Wanted is the biaxial strain in the (0001) plane at which the maximum zone-centre phonon frequency without LO shift of ZnSnO3 (R3c) comes to 629.57 cm⁻¹, give or take 2.00 cm⁻¹. The answer comes from calculations with PBE in VASP. Results can be obtained at 0, +1, +2 and +3 % only.

The first run, at 0 %, gives 641.12 cm⁻¹. At the extreme setting of the first run, the value is too high. This leaves settings on one side only. The search moves to +1 %. It gives 628.61 cm⁻¹. This is within the tolerance. The search ends. Interpolated between the runs, the setting for exactly 629.57 cm⁻¹ is about +0.92 %.